Selection among crystals of space group I-4m2 by volume per atom

Which of the 15 crystals of space group I-4m2 has a volume per atom of 23.54 Å³, to within 0.70 Å³? Calculations with PET-OMat-S in UPET answer this, taking one candidate at a time. The following table gives the known mean atomic mass of all candidates.

| candidate | mean atomic mass (u) |
|---|---|
| LiCuAgS2 | 48.5 |
| Al2InSb2As | 81.2 |
| Si7Ge3 | 41.4 |
| GaIn2Bi3 | 154.4 |
| Cd2HgTe2Se | 126.6 |
| LaCoPtSi2 | 89.8 |
| Y2GeS4 | 54.1 |
| Al2In3P5 | 55.3 |
| InGeSbSe4 | 89.3 |
| NaLiBi2Te4 | 119.8 |
| Er2H2C | 69.7 |
| GaIn2P3 | 65.4 |
| FePdB2 | 46.0 |
| GaIn2Sb3 | 110.8 |
| GaIn2As3 | 87.4 |

Rule from earlier results, limited to crystals of space group I-4m2: a higher mean atomic mass mostly goes with a larger volume per atom. This rule guides the choice.

1. Run 1: NaLiBi2Te4, 31.84 Å³.
2. Too high. Next: Al2InSb2As, with a lower mean atomic mass (81.2 u). Result: 29.71 Å³.
3. The result exceeds the target. The next candidate has a lower mean atomic mass: Y2GeS4 (54.1 u), giving 23.82 Å³.

This is the crystal sought. The search is complete after three runs.